### Finding the share of Cl replaced by Br at which AgCl (rock salt) reaches a target refractive index

For AgCl (rock salt), the aim is to find the share of Cl replaced by Br at which the refractive index comes to 2.38, within 0.01, using PBE calculations in VASP. Within this work, runs are possible at 0, 25, 50, 75 and 100 % and at no other settings.

With 25 % as the first setting, the result is 2.27.

The value is too low. Which way to move is not yet known from one run, so 75 % is tried next and gives 2.37.

With this value inside the tolerance, the search is complete after two runs.